Calculations with PBEsol (Quantum ESPRESSO 7.5) were used to establish which pressure brings the elastic constant C44 of SiC (zinc blende) to 260.6 GPa, with a tolerance of 1.0 GPa. Runs are restricted to 0, 5, 10 and 20 GPa.

At 0 GPa, the initial value is 244.9 GPa. The first run was made at one end of the available range, and its result was too low. Only settings on one side of it therefore remain, and the next run uses 10 GPa, which gives 261.2 GPa. The result meets the target of 260.6 GPa within the tolerance, which ends the search.